To locate the share of Sn replaced by Pb that brings the lattice parameter c of CoSn2 (I4/mcm) to 5.621 Å (tolerance 0.010 Å), we carried out a series of r2SCAN calculations with the unnamed plane-wave code. Calculations are available only at the following settings: 0, 25, 50, 75 and 100 %.

The search started at 50 % with a result of 5.562 Å. The result is too low. Because one run does not reveal the trend, a further calculation at 100 % was carried out, giving 5.666 Å. From a linear estimate based on the last two runs, the target should be reached near 78 %. The run at 75 %, the nearest available setting, gives 5.616 Å. With the target of 5.621 Å reproduced within the tolerance, the search is complete.